Task: find the shear strain between [010] and [100] at which TiAl2 (Cmmm) has a mean nearest-neighbour distance of 2.723 Å, give or take 0.004 Å. Each run uses PBE in VASP 6.6.1. We can only run the calculations at 0, +1.8, +3.6 and +5.4 %.

To begin, we take +1.8 %. This yields 2.713 Å. The value is below the target. To find out which way to move, we add a run at +5.4 %. This gives 2.679 Å. On a straight line through the last two results, the target lies at about +0.7 %. At 0 %, the nearest available setting, we get 2.731 Å. We stop here with no setting found. Between the neighbours 0 % and +1.8 %, the results straddle 2.723 Å. Neither is within the tolerance. 0 % is nearest, giving 2.731 Å. A straight line through both results hits the target at around +0.8 %.